Crystals of space group P-6m2 that contain carbon: search by elastic constant C11

The goal is to find, among 10 crystals of space group P-6m2 that contain carbon, one with an elastic constant C11 of 73 GPa ± 10 GPa. Each candidate is calculated with PET-MAD-S 1.6 in UPET 0.3.1. The volume per atom of each candidate is known from earlier calculations:

```
candidate	volume per atom (Å³)
V6AlSiC4	10.68
NbW4MoC6	10.69
LiIn2TlC2	18.43
AlW6SiC4	12.12
Ta2Nb3C5	11.66
KIn2TlC2	21.81
Ca2Y2Sb2C	29.18
NaIn2TlC2	20.30
Zr6AlSiC4	15.65
Ti4InGeC2	14.16
```

Among crystals of space group P-6m2 that contain carbon, a larger volume per atom has mostly gone with a lower elastic constant C11 in earlier results. The search uses this to pick candidates.

The first candidate is NaIn2TlC2, with an elastic constant C11 of 133 GPa.

Above the target, so the search turns to a larger volume per atom. KIn2TlC2, at 21.81 Å³, yields 125 GPa.

The result is above the target. We move to a larger volume per atom and try Ca2Y2Sb2C (29.18 Å³), which gives 73 GPa.

This is the crystal the search was looking for.